The search covers 12 crystals that contain aluminium. Its aim is a Young's modulus of 214 GPa, within 5 GPa. Each step is one calculation with PBEsol in VASP. The following table shows the formation energy for each candidate. The values come from earlier calculations.

```
candidate   structure  formation energy (eV/atom)
AlGa2As3         P3m1                       −0.35
Na2AlGaO4        C2/m                       −2.27
AlCu2Mo3       P4/mmm                        0.13
Y2ScAlO6        P-6m2                       −3.50
AlB2Sb2As        P3m1                        0.17
Al3InAs2P2         Pm                       −0.42
Al2CS           I-42d                       −0.57
Al5Ni4Pt       P4/mmm                       −0.73
Al2InSb3         P3m1                       −0.09
Al4AsP3         I-42m                       −0.54
Al5GaN6          P31m                       −1.37
Sc3AlN4          Imm2                       −1.74
```

The choice of candidate follows a rule for crystals that contain aluminium. In earlier results, a higher formation energy mostly came with a lower Young's modulus. First, Al3InAs2P2 is calculated. It gives 99 GPa. The target is higher. Hence Na2AlGaO4 is tried, whose formation energy is lower at −2.27 eV/atom. Its value is 214 GPa. This result meets the target of 214 GPa. The search ends with this crystal.